The question is at which pressure the minimum direct gap of Y2Al3BN6 (Cm) equals 3.343 eV, to within 0.004 eV. It is answered by HSEsol calculations carried out in the unnamed code. The crystal structures were relaxed beforehand with PBE. Runs are available only at the following settings: 0, 1.5, 3, 4.5 and 6 GPa.

The initial calculation at 3 GPa yields 3.365 eV.

Result too high. To establish the direction, the next run is at 1.5 GPa: 3.392 eV.

The last two results, joined by a straight line, put the target near 4.2 GPa. The run is made at 4.5 GPa, the closest available setting, and gives 3.342 eV.

The search is terminated: the tolerance is satisfied after three runs.